Goal for CaSi2 (R-3m): find the pressure at which its volume per atom reaches 21.29 Å³, within 0.06 Å³. We calculate this with PBEsol in VASP. The available settings are limited to 0, 1, 2 and 4 GPa, and the answer must be sought among these.

Starting point 0 GPa, result 21.92 Å³.

The value so far is too high. Since pressure lowers the volume per atom, the next run uses 1 GPa, which gives 21.60 Å³.

Drawing a straight line through the last two points puts the target near 2.0 GPa. So next is 2 GPa: 21.30 Å³.

That matches 21.29 Å³ within the tolerance. Search finished.